### Screening crystals that contain chlorine for a specified mean nearest-neighbour distance

Among 12 crystals that contain chlorine, one is sought whose mean nearest-neighbour distance lies within 0.04 Å of 2.89 Å. Each candidate is calculated in turn with PBE+D3 in CP2K 2026.2.

Already available for all candidates is the mean atomic mass, tabulated below.

```
candidate       structure  mean atomic mass (u)
LiCl            CsCl type                 21.20
Li2H4BrClO2        P2_1/m                 16.53
CsRbIn2BrCl5         Imm2                 70.52
Li2CdCl4           spinel                 38.30
Cs2ClF               R-3m                 80.07
Cu3AsP2Cl2           Fmm2                 49.80
Sr2NCl               R-3m                 56.17
CaCl2            fluorite                 36.99
InAuCl4              C2/m                 75.60
CsRbCl2              R-3m                 72.32
Li2ZnCl4           spinel                 31.58
LiCl          zinc blende                 21.20
```

Among crystals that contain chlorine, earlier calculations indicate that a higher mean atomic mass usually goes with a larger mean nearest-neighbour distance, and the search is guided accordingly. Candidate 1: Sr2NCl. Result: 2.74 Å. The result falls short of the target. The next candidate therefore has a higher mean atomic mass: CsRbIn2BrCl5 (70.52 u), which gives 2.88 Å. This is the crystal that was sought, and the search ends.